Sc4InN5 (Immm): the strain along [001] under uniaxial stress required for a prescribed minimum direct gap

For Sc4InN5 (Immm), we searched for the strain along [001] under uniaxial stress yielding a minimum direct gap of 0.69 eV within 0.01 eV, with each run calculated at the PBEsol level in Quantum ESPRESSO. Runs can be carried out only at -1.2, 0, +1.2 and +2.4 %, with no intermediate settings.

The search starts at 0 % with a result of 0.74 eV. Being too high, this value called for a second run to establish the direction, and at +1.2 % we find 0.69 eV. This agrees with the target of 0.69 eV within the tolerance, and the search therefore ends here.